# Density of WMoO6 (Cmcm) as a function of biaxial strain in the (001) plane

For WMoO6 (Cmcm), the biaxial strain in the (001) plane is sought at which the density equals 6.02 g/cm³ to within 0.02 g/cm³. Each run uses LDA in SIESTA. The available settings are limited to -4.5, -3, -1.5 and 0 %.

A first calculation at 0 % gives 5.73 g/cm³.

Given that stretching a crystal usually lowers its density and that the present value is too low, the next run uses −3 %. Its result is 6.03 g/cm³. This meets the target of 6.02 g/cm³ within the tolerance, and no further runs are needed.